## Searching crystals of space group P3m1 for a wanted elastic constant C13

I looked for an elastic constant C13 of 38.6 GPa, within 6.0 GPa, among 11 crystals of space group P3m1. Each candidate was calculated in turn, using PET-OMat-S in UPET 0.3.1. From earlier calculations, the candidates have the following mean nearest-neighbour distances.

```
candidate     mean nearest-neighbour distance (Å)
Al3CoNiRu                                  2.4994
ScAlSb2                                    2.7380
Ta2W3MoN6                                  1.9887
Ti2Nb3CrN6                                 2.1392
AlGa2Sb2As                                 2.5865
Zn2CdHgO4                                  2.0548
Co7Ir3                                     2.5093
ZrNb2Mo3N6                                 2.1690
In3BSbP3                                   2.4516
Ta2NbCo8Mo                                 2.4778
Ni2Cu3Pd4Sn3                               2.6049
```

Earlier results help here. For crystals of space group P3m1, those with a larger mean nearest-neighbour distance mostly show a lower elastic constant C13. So the mean nearest-neighbour distance guides the search.

1. Ni2Cu3Pd4Sn3 came first, with a result of 95.2 GPa.
2. That is too high, so I picked a crystal with a larger mean nearest-neighbour distance: ScAlSb2, at 2.7380 Å. It gave 35.4 GPa.

That matches 38.6 GPa within the tolerance. This is the one. It took two runs.